**Screening of crystals of space group C2 for a chosen shear modulus**

The question is which of 10 crystals of space group C2 has a shear modulus of 33.0 GPa, within 0.7 GPa. The shear modulus is calculated with Stillinger-Weber in LAMMPS, one candidate at a time.

For each candidate, the mean nearest-neighbour distance was calculated earlier. The table below collects these values.

| candidate | mean nearest-neighbour distance (Å) |
|---|---|
| Zn4Hg2Te4SeS | 2.5503 |
| Cd4Hg2Te4SeS | 2.6869 |
| Hg6TeS5 | 2.5586 |
| Hg6TeSe3S2 | 2.5870 |
| CdHg5Te2Se2S2 | 2.6183 |
| ZnCd6Hg3Te8Se2 | 2.7174 |
| Zn2Cd4TeS5 | 2.4567 |
| Cd6TeS5 | 2.5500 |
| ZnCd2Te3 | 2.7121 |
| ZnCd4Hg3Te8 | 2.7520 |

The choice of candidates relies on earlier results for crystals of space group C2. There, the shear modulus mostly falls as the mean nearest-neighbour distance rises. Those with a larger mean nearest-neighbour distance mostly have a lower shear modulus.

The first calculation is for ZnCd6Hg3Te8Se2. The result is 19.7 GPa.

The result falls short. The search moves to a smaller mean nearest-neighbour distance. The candidate is Zn4Hg2Te4SeS, at 2.5503 Å. The result is 20.9 GPa.

The last result is too low. A crystal with a smaller mean nearest-neighbour distance is next. This is Zn2Cd4TeS5, with a mean nearest-neighbour distance of 2.4567 Å. It gives 36.9 GPa.

The last result is too high. A crystal with a larger mean nearest-neighbour distance is next. This is Cd6TeS5, with a mean nearest-neighbour distance of 2.5500 Å. It gives 36.3 GPa.

Outcome: no crystal found. Range expected for the mean nearest-neighbour distance: 2.5500 Å to 2.5503 Å. This range follows from the results so far and the search rule. No untried candidate lies within it. Closest result: 36.3 GPa, obtained for Cd6TeS5. Runs made in total: four runs.